# Screening crystals that contain cadmium for a specified longitudinal speed of sound

Using HSE06 in the unnamed plane-wave code, we calculate the longitudinal speed of sound of 9 crystals that contain cadmium one after the other until one reaches 4.3 km/s within 0.1 km/s.

Previous calculations provide the mean nearest-neighbour distance of all candidates, and the following table summarizes them.

```
candidate	structure	mean nearest-neighbour distance (Å)
MgCdSe2	P-4m2	2.60
Mg2Cd3Te5	I-4m2	2.82
MgCdTe2	P-4m2	2.81
Mg2Cd3S5	I-4m2	2.49
ZnCdSn2O6	R3	2.06
MgCdS2	P-4m2	2.48
Cd2Si	antifluorite	2.79
Cd3PbSe4	Pm-3m	2.91
GaCdCuS3	Cm	2.32
```

The choice of the next candidate follows a trend seen in earlier results for crystals that contain cadmium: a larger mean nearest-neighbour distance mostly comes with a lower longitudinal speed of sound.

The first candidate is MgCdS2, and its longitudinal speed of sound comes out as 5.0 km/s. Too high a value calls for a larger mean nearest-neighbour distance. With 2.60 Å, MgCdSe2 fits, and its calculation yields 4.0 km/s. From a linear estimate through the last two points, the target requires a mean nearest-neighbour distance near 2.56 Å. The nearest remaining candidate is Mg2Cd3S5, at 2.49 Å, which gives 4.8 km/s. This search does not reach its target of 4.3 km/s. After three runs, the results and the guiding rule confine the mean nearest-neighbour distance of the wanted crystal to values between 2.49 Å and 2.60 Å, a range that no untried candidate occupies. The value nearest to it is 4.0 km/s, obtained for MgCdSe2.